The aim was to find the biaxial strain in the (0001) plane at which the band gap of Li2TaNbO6 (R-3) reached 2.898 eV, within 0.006 eV. This was answered with PBEsol calculations in Quantum ESPRESSO. Runs were possible only at the following settings: -2.4, -1.2, 0, +1.2 and +2.4 %.

A first run at +1.2 % gave 2.823 eV. Too low so far. One run alone could not show the direction, and a second was made at 0 %, with 2.860 eV. From the last two runs, a linear estimate pointed to about -1.2 %. At -1.2 %, the nearest setting available, the result was 2.886 eV. The step had helped but fell short, and a run further on at -2.4 % gave 2.900 eV. The value lay within the tolerance, which ended the search.